Screening crystals that contain sodium for a given bulk modulus

I search 14 crystals that contain sodium for a bulk modulus of 224.9 GPa ± 3.0 GPa, calculating one candidate after another with LDA in SIESTA 5.4.2.

Earlier calculations supply the following volumes per atom for the candidates.

```
candidate                  volume per atom (Å³)
Na2SbPN4 (I-4)                            12.71
NaTaO3 (cubic perovskite)                 11.99
NaAg2 (cubic Laves)                       19.39
NaLiBr2 (P4/mmm)                          22.01
Na2LiSb (P6_3mc)                          24.50
NaLiCl2 (P4/mmm)                          18.37
Na6BiSb (P-6m2)                           28.13
NaCaP (P-62m)                             21.34
Na7LiS4 (P-43m)                           21.17
Na2Li2SeS (R3m)                           20.05
Na3Sb (P6_3/mmc)                          27.38
NaLi2Sb (P6_3mc)                          21.56
CsNa2As (Heusler)                         26.77
Ba2NaBrO6 (Fm-3m)                         13.15
```

I rely on a trend from earlier results for crystals that contain sodium: those whose volume per atom is larger mostly have a bulk modulus that is lower. The search begins with NaAg2, with a bulk modulus of 67.1 GPa. Since the value falls short, I move to a smaller volume per atom and choose Na2SbPN4 (12.71 Å³). The result is 95.8 GPa. Too low. I pick NaTaO3, with a smaller volume per atom of 11.99 Å³, and get 223.1 GPa. The result is close enough to 224.9 GPa. I take this crystal as the answer.